The aim here is to find the biaxial strain in the (111) plane at which the density of BaZrO3 (cubic perovskite) reaches 6.171 g/cm³, within 0.010 g/cm³. The calculations use PBEsol in SIESTA 5.4.2. Only the settings -1, 0, +1 and +2 % were available for the calculations.

Starting with +2 %, we get 6.093 g/cm³. The value so far is too low. Since stretching a crystal usually lowers its density, the next setting should lie on the side that corrects this, so we try +1 %, which gives 6.173 g/cm³. With this result inside the tolerance, we can stop the search.